Objective: find the biaxial strain in the (0001) plane at which the maximum zone-centre phonon frequency without LO shift of B6O (R-3m) reaches 1185.37 cm⁻¹ within 3.00 cm⁻¹. Each run is a PBEsol calculation in VASP 6.6.1. Runs are available only at the following settings: -3, -2, -1 and 0 %.

The first run is made at 0 % and gives 1149.38 cm⁻¹.

The initial run, at the outermost available setting, gave a value that is too low. One side of the range is left. -2 % is tried next and yields 1186.15 cm⁻¹. This meets the target within the tolerance, which concludes the search.